Among 11 crystals with the rock-salt structure, we want one whose band gap is 4.038 eV, within 0.300 eV. The band gap comes from PBE+D3 calculations in CP2K, one crystal at a time.

Each candidate has a known mean atomic mass. You find it in the following table.

| candidate | mean atomic mass (u) |
|---|---|
| LiCl | 21.20 |
| LiF | 12.97 |
| AgCl | 71.66 |
| LuN | 94.49 |
| LuTe | 151.28 |
| LiI | 66.92 |
| BaTe | 132.47 |
| LiBr | 43.42 |
| NaCl | 29.22 |
| LaAs | 106.92 |
| KBr | 59.50 |

Among crystals with the rock-salt structure, the band gap is mostly smaller where the mean atomic mass is higher. This is known from earlier results. We choose candidates with it in mind.

We start with LuTe. Its band gap comes out as 0.000 eV. The result is too low. Next comes a crystal with a lower mean atomic mass. We take LuN (94.49 u) and get 0.000 eV. This falls short. We try NaCl, with a lower mean atomic mass of 29.22 u. It gives 4.989 eV. From the last two points, a straight line suggests a mean atomic mass near 41.66 u. We take LiBr, which has 43.42 u. The result is 5.027 eV. LiBr gives a result further from the target. This contradicts the rule of thumb. Other things besides the mean atomic mass matter. We keep searching. Since the value was above the target, the search moved to a higher mean atomic mass with KBr, at 59.50 u, which gave 4.248 eV. The search ends here, after five runs. This is the crystal we looked for.